Target: a mean nearest-neighbour distance of 2.4941 Å for Nb2Mo2Se3S5 (P3m1), within 0.0009 Å. The biaxial strain in the (0001) plane is varied, and each run is calculated with PBE+D3(BJ) in VASP 6.6.1. Calculations are available only at 0, +0.8, +1.6 and +2.4 %.

A first run at +0.8 % gives 2.4818 Å.

The current value is too low, and stretching a crystal usually moves its atoms apart. The search therefore moves to +2.4 %, which yields 2.4938 Å. This is within tolerance of the target, 2.4941 Å, and the search ends after two runs.